# Finding the biaxial strain in the (001) plane that gives Rb2S (antifluorite) a target maximum zone-centre phonon frequency without LO shift

For Rb2S (antifluorite), the goal is a maximum zone-centre phonon frequency without LO shift of 131 cm⁻¹ within 1 cm⁻¹, and MACE-MPA-0 calculations in MACE are used to find the biaxial strain in the (001) plane that achieves it. Because the runs could be performed only at -3, -2, -1 and 0 %, the search for the wanted value is restricted to these settings.

The search opens with a run at -3 %, which gives 146 cm⁻¹. With the first run at a limit of the range and its value too high, the search could move in one direction only. It turned next to -1 %, and the result was 136 cm⁻¹.

Following a linear estimate of about 0.0 % from the last two runs, we take the closest available setting, 0 %, which gives 131 cm⁻¹. That is close enough to the target of 131 cm⁻¹, and the search is complete after three runs.

The table below lists every run described above, in the order in which it was made.

```
strain (%),"max. phonon at Γ, no LO shift (cm⁻¹)"
-3,146
-1,136
0,131
```